Selecting from crystals that contain silicon a crystal with a chosen minimum direct gap

Here the search runs over 9 crystals that contain silicon. The aim is a minimum direct gap of 8.8 eV, within 0.2 eV, and each candidate is calculated separately with PBE0@PBE in GPAW 26.7.0. Before these calculations were made, the structures were relaxed with PBEsol, a different method. Before any calculation, we have the mean atomic mass of each candidate, as listed below.

\begin{tabular}{lrr}
\hline
candidate & structure & mean atomic mass (u) \\
\hline
In2SiGeO7 & Cm & 40.2 \\
ZrSi5N8 & I-4 & 24.6 \\
SiO2 & P3\_221 & 20.0 \\
Si2GeC & I-42d & 35.2 \\
Zr2SiGeO8 & P-4m2 & 34.3 \\
SnSiO4 & P6\_3mc & 35.1 \\
Si2N2O & Cmc2\_1 & 20.0 \\
ZrSi3C4 & P3m1 & 27.9 \\
Si3GeO8 & Immm & 23.7 \\
\hline
\end{tabular}

The choice is guided by what earlier results show for crystals that contain silicon: a higher mean atomic mass usually comes with a smaller minimum direct gap.

The first candidate is ZrSi3C4, whose minimum direct gap comes out as 1.7 eV. The value falls short, so we pick SiO2, whose mean atomic mass is lower at 20.0 u. It yields 8.7 eV. With this, the crystal that matches the target of 8.8 eV has been found.